At what biaxial strain in the (111) plane does the maximum zone-centre phonon frequency without LO shift of HfTa3C4 (Pm-3m) reach 632.8 cm⁻¹, within 2.0 cm⁻¹? Calculations with PBE in the unnamed plane-wave code answer this. Only 0, +1, +2 and +3 % can be used as settings.

First run: 615.8 cm⁻¹ at +3 %.

The search began at the end of the range. That first value was too low. So the remaining settings all lie on one side. Next comes +1 %, which gives 637.5 cm⁻¹.

The results at +1 % and +3 % bracket the target. +2 % lies between them and is tried next. The result is 626.8 cm⁻¹.

Between +1 % and +2 % there is no further setting. The target of 632.8 cm⁻¹ lies between their two results. Each misses it by more than the tolerance. The closer is +1 %, giving 637.5 cm⁻¹. A linear estimate places the target near +1.4 %.